## Tuning the band gap of Al2InN3 (Cc) by biaxial strain in the (010) plane

The aim is to determine at which biaxial strain in the (010) plane the band gap of Al2InN3 (Cc) reaches 3.830 eV, within 0.009 eV. This is addressed with calculations at the PBE0@PBE level in GPAW 26.7.0. All calculations used structures that had previously been relaxed with PBEsol. Calculations are available only at -1.5, -0.75, 0, +0.75 and +1.5 %.

Initially, a run is made at +1.5 %. It returns 3.785 eV. A value that is too low at the very edge of the range leaves only one direction open. Accordingly, 0 % is tried next, with a result of 3.878 eV. A straight line through the last two runs reaches the target at about +0.77 %. The nearest available setting lies at +0.75 %, where the result is 3.834 eV. The value is thus close enough to the target of 3.830 eV, and the search concludes.